Using PBE+D3(BJ) in the unnamed code, we calculate the density of 12 crystals of space group Imm2 one at a time until one comes to 3.67 g/cm³, within 0.20 g/cm³. Each candidate comes with a known mean atomic mass, as listed below.

| candidate | mean atomic mass (u) |
|---|---|
| W3MoO8 | 64.62 |
| TaMo3Se2S6 | 68.26 |
| NbWMo2S8 | 60.43 |
| AlB3P2N2 | 18.67 |
| InB3N4 | 25.41 |
| VWMo2S8 | 56.93 |
| Li3AgAuH5 | 33.07 |
| NbMo3S8 | 53.10 |
| TaWMo2S8 | 67.76 |
| Al2B2P3N | 22.81 |
| Li3AgAuF5 | 42.07 |
| CsRb5O6 | 54.69 |

Earlier results for crystals of space group Imm2 show that those with a higher mean atomic mass mostly have a higher density, and we use this to guide the choice.

For the first candidate, AlB3P2N2, the calculation gives 2.21 g/cm³.

Since this falls short, the next candidate should have a higher mean atomic mass. We take Li3AgAuH5, with 33.07 u, and get 5.96 g/cm³.

Going by a linear estimate through the last two results, the target lies at a mean atomic mass near 24.28 u. Among the remaining crystals, InB3N4 is closest with 25.41 u, and it gives 3.68 g/cm³.

So this is the crystal in question, and no further candidates need to be checked.